At which share of S replaced by Te does the lattice parameter b of InS (single layer) reach 5.8835 Å, within 0.0100 Å? To answer this, we ran PET-OMAD-S calculations in UPET. The available runs cover 0, 25, 50, 75 and 100 %, and nothing in between or beyond.

The first run, at 75 %, gives 5.9458 Å. That is too high, and one run doesn't show which way to go, so a second run follows at 100 %. It gives 6.0183 Å. A straight line through the last two runs reaches the target at about 54 %. The nearest available setting is 50 %, which gives 5.8777 Å. This is close enough to the target of 5.8835 Å, and the search ends after three runs.

All runs mentioned so far are collected below, in the order they were carried out.

```
share replaced (%),b (Å)
75,5.9458
100,6.0183
50,5.8777
```